### Search for a given surface energy among films with (110) faces that contain indium

To find which of 14 films with (110) faces that contain indium came to a surface energy of 1.47 J/m², within 0.05 J/m², candidates were calculated singly in Quantum ESPRESSO 7.5 with PBEsol. Earlier calculations had given the mean nearest-neighbour distance for each candidate, listed in the table below.

| candidate | crystal structure | film | mean nearest-neighbour distance (Å) |
|---|---|---|---|
| InCd(110) | P4/nmm | 6.7 Å | 3.122 |
| Y2Sc2InN5(110) | I4mm | 4.7 Å | 2.189 |
| In2Au(110) | antifluorite | 4.6 Å | 2.820 |
| InAs(110) | zinc blende | 6.4 Å | 2.631 |
| In4Au(110) | Ccce | 8.3 Å | 2.769 |
| YScInN3(110) | I4mm | 7.0 Å | 2.234 |
| GaInSe2(110) | P4/mmm | 5.7 Å | 2.707 |
| Sc3InN4(110) | P4/mmm | 11.3 Å | 2.199 |
| AlIn4N5(110) | C2/m | 9.1 Å | 2.100 |
| Cs2InAgF6(110) | Fm-3m | 9.6 Å | 2.290 |
| TiIn(110) | P4/mmm | 6.3 Å | 2.903 |
| In2Si2O7(110) | C2/m | 10.4 Å | 1.724 |
| LiInO2(110) | I4_1/amd | 9.2 Å | 1.998 |
| Y2ScInN4(110) | P4mm | 7.1 Å | 2.262 |

Earlier results for films with (110) faces that contain indium showed that those with a larger mean nearest-neighbour distance mostly had a lower surface energy, and this guided the choice of candidates. The search began with Sc3InN4(110), which gave 1.18 J/m². The value lay below the target, so LiInO2(110), with a smaller mean nearest-neighbour distance (1.998 Å), followed. It gave 1.47 J/m². The result for LiInO2(110), 1.47 J/m², met the target, so no further candidates were calculated.